For ZrHf2Cr3N6 (Amm2), the maximum atomic spin moment should reach 2.588 μB, within 0.005 μB. The pressure needed is found with WC in SIESTA. The crystal structures come from an earlier relaxation with PBEsol. The choice is limited to 0, 4, 8 and 12 GPa, since runs are possible only there.

A first run at 0 GPa yields 2.658 μB. At the first setting, which lies at one end of those available, the value is too high. It follows that the next candidate is 8 GPa. This run gives 2.585 μB. The result is within the tolerance, and no further run is needed.